At which pressure does the minimum direct gap of BeSe (NiAs type) reach 2.53 eV, within 0.01 eV? This is answered by calculations with PBEsol in GPAW 26.7.0. Calculations are available only at the following settings: 0, 2, 4, 6 and 8 GPa.

Run 1 is made at 0 GPa. It gives 2.40 eV. The starting setting was the most extreme one available, and the value it produced was too low. It follows that the answer must lie among the settings on one side only. The next step therefore takes 4 GPa, with the result 2.47 eV. A linear estimate from the last two points puts the target near 7.4 GPa, so the run is made at 8 GPa, the closest setting available, and gives 2.53 eV. That is within the tolerance, and no further run is needed.